Target: a refractive index of 1.65, within 0.02. Candidates: 9 crystals that contain chlorine. Each is calculated with PBEsol in Quantum ESPRESSO 7.5, one at a time. All structures had first been relaxed using PBE.

For each candidate, the band gap from earlier calculations is shown in the table.

```
candidate  structure  band gap (eV)
CaCl2           Pnnm            5.2
Rb3BrCl2       P-3m1            4.3
Rb2PtCl6       Fm-3m            1.8
CsRbPtCl6      F-43m            1.9
TlCl       rock salt            2.4
KTlCl2        P4/mmm            2.8
KCl        rock salt            4.9
CdHSeCl       P6_3mc            1.6
Cs3BrCl2       P-3m1            4.5
```

Earlier results for crystals that contain chlorine show that those with a larger band gap mostly have a lower refractive index. This guides the choice. The first candidate is CsRbPtCl6. Its refractive index comes out at 1.74. To bring the value down, a crystal with a larger band gap is chosen. This is KTlCl2 (2.8 eV), which gives 1.82. The result for KTlCl2 moved away from the target, against the rule of thumb. The band gap is not all that counts. The search continues. To bring the value down, a crystal with a larger band gap is chosen. This is Rb3BrCl2 (4.3 eV), which gives 1.64. This crystal is the one that was looked for.